## The band gap of Bi5SbTe5Se4 (Cm) as a function of biaxial strain in the (001) plane

For Bi5SbTe5Se4 (Cm), which biaxial strain in the (001) plane brings the band gap to 0.355 eV, give or take 0.010 eV? We find out by running HSE06@PBE in GPAW 26.7.0. For the structures, we relied on a prior relaxation with PBE+D3(BJ). In this set of calculations, runs are possible at -2.4, -1.2, 0 and +1.2 % and nowhere in between.

Starting at -2.4 %, we obtain 0.502 eV. We started at the edge of the range and landed too high. From here the search can only go one way, so we try 0 %. This gives 0.354 eV. That is within the tolerance, so the search ends here after two runs. If we interpolate between the runs, the value hits 0.355 eV exactly at roughly -0.02 %.